# Finding the strain along [0001] under uniaxial stress at which Mg3Zn2CdSe3S3 (P31m) reaches a set minimum direct gap

Target: a minimum direct gap of 2.91 eV for Mg3Zn2CdSe3S3 (P31m), with a tolerance of 0.01 eV. The setting to vary is the strain along [0001] under uniaxial stress, and the calculations use HSE06@PBE in GPAW. Structural relaxation was done beforehand, with PBEsol. The settings available for the runs are -2.4, -1.2, 0, +1.2 and +2.4 %, and no others.

At 0 %, the first result is 2.83 eV. This falls short of the target. A second run at -2.4 % shows how the value responds, giving 2.90 eV. This is within the tolerance, so the search ends here.